Finding the biaxial strain in the (110) plane that gives Si3Ge (P-4m2) a target mean nearest-neighbour distance

The task is to find the biaxial strain in the (110) plane at which Si3Ge (P-4m2) has a mean nearest-neighbour distance of 2.4112 Å, to within 0.0020 Å. The calculations use PBE in CP2K. Keep in mind that runs are possible only at 0, +1.2, +2.4 and +3.6 %.

The first run, at +1.2 %, gives 2.3988 Å. So far the result is too low. We know that stretching a crystal usually moves its atoms apart, and this tells us which side to move to. The next setting is +3.6 %, and it gives 2.4241 Å. Fitting a straight line through the last two results gives about +2.4 %. The next run is at +2.4 %, as close as we can get, and it gives 2.4114 Å. This is close enough to 2.4112 Å, so the search is complete after three runs.

Here are the runs from this section once more, in the order in which they were done.

```
strain (%)  mean nearest-neighbour distance (Å)
1.2                                      2.3988
3.6                                      2.4241
2.4                                      2.4114
```